**Ta2W2Mo (I4mm): adjusting the biaxial strain in the (001) plane to reach a given mean nearest-neighbour distance**

We want to know the biaxial strain in the (001) plane for which the mean nearest-neighbour distance of Ta2W2Mo (I4mm) comes to 2.7685 Å within 0.0020 Å. Calculations with PET-OMat-S, carried out in UPET 0.3.1, will tell us. You are limited to the settings 0, +1, +2 and +3 %, and no runs can be made at values in between.

At +2 %, where we start, the calculation gives 2.7914 Å. Our current result is too high, and we know that stretching a crystal usually moves its atoms apart. This tells us which side of the range to search, and the next run, with +1 %, gives 2.7797 Å. A linear estimate from the last two runs puts the target at roughly 0.0 %. The nearest setting available is 0 %, which gives 2.7690 Å. That is close enough to the target of 2.7685 Å, and the search stops after three runs.